For CsSnI2Br (P4/mmm), we look for the strain along [100] under uniaxial stress that gives a density of 4.347 g/cm³, to within 0.008 g/cm³. Each run is a PBEsol calculation in VASP 6.6.1. We can carry out runs at -2, -1, 0, +1 and +2 % and at no other settings.

The search opens with a run at 0 %, which gives 4.420 g/cm³. So far the value is too high. Physics gives a clear hint here: stretching a crystal usually lowers its density. Following that hint, we move to +2 % and obtain 4.350 g/cm³. That is close enough to the target of 4.347 g/cm³, so we stop.